### Choice of biaxial strain in the (001) plane for a target in-plane stress of FeCoNiPt (Pmmm)

Target: an in-plane stress of 1.99 GPa for FeCoNiPt (Pmmm), within 0.50 GPa. The biaxial strain in the (001) plane is varied, and each run is calculated with SevenNet-l3i5 in SevenNet. Only the settings -1.6, -0.8, +0.8 and +1.6 % are accessible to the calculations.

Starting at -1.6 %, the result is -5.27 GPa. As the value is too low and more stretching needs more tensile stress, the next run uses -0.8 %. The result is -2.53 GPa. A linear estimate from the last two runs gives about +0.52 %. The closest setting available is +0.8 %, which yields 2.26 GPa. This lies within the tolerance, and the search is complete.